**How the biaxial strain in the (001) plane sets the density of TaAgO3 (cubic perovskite)**

We look for the biaxial strain in the (001) plane that brings the density of TaAgO3 (cubic perovskite) to 9.452 g/cm³, with a tolerance of 0.020 g/cm³. The calculations use PBEsol as implemented in VASP. The choice is restricted to the settings -3, -2, -1 and 0 %, since runs are possible at these values only.

At 0 %, the starting point, the result is 9.042 g/cm³. So far the value is too low. Since stretching a crystal usually lowers its density, the next run moves to the side that this points to, with -1 %, and gives 9.181 g/cm³. A linear estimate through the two most recent results points to about -2.9 %. At -3 %, the nearest setting available, we get 9.463 g/cm³. Since this lies within the tolerance, no further runs are needed.

The following table brings together each of the runs described above, kept in their original order.

| strain (%) | density (g/cm³) |
|---|---|
| 0 | 9.042 |
| -1 | 9.181 |
| -3 | 9.463 |